# Searching crystals that contain vanadium for a wanted band gap

Here we search 11 crystals that contain vanadium for a band gap of 1.819 eV. The tolerance is 0.100 eV. We calculate one candidate after the other with G0W0@PBE in VASP 6.6.1. The geometry of each crystal was relaxed earlier, using PBEsol. The table below gives the known mean atomic mass of each candidate.

| candidate | structure | mean atomic mass (u) |
|---|---|---|
| VCoSi | half-Heusler | 45.99 |
| BiVO4 | I4_1/a | 53.99 |
| Li2TaVO6 | R3 | 34.18 |
| NaLiVBiO6 | R3 | 38.58 |
| KV2HO6 | R3 | 23.80 |
| Li2VBiO6 | R3 | 36.98 |
| VCoGe | half-Heusler | 60.84 |
| YVO4 | I4_1/a | 33.97 |
| VCd2BO6 | R3 | 38.26 |
| VCu3Se4 | P-43m | 69.68 |
| VCu3S4 | P-43m | 46.23 |

Earlier results for crystals that contain vanadium link the two properties the opposite way: a higher mean atomic mass mostly comes with a smaller band gap. This holds for crystals that contain vanadium, and we use it to guide the choice.

We begin with VCu3S4 and get 2.100 eV.

We are above the target. So we look for a higher mean atomic mass. BiVO4, at 53.99 u, gives 3.372 eV.

The rule of thumb fails for BiVO4. Its result is further from the target. Other things matter besides the mean atomic mass. We go on. We are above the target. So we look for a higher mean atomic mass. VCu3Se4, at 69.68 u, gives 1.816 eV.

It meets the target within the tolerance. We have found our crystal.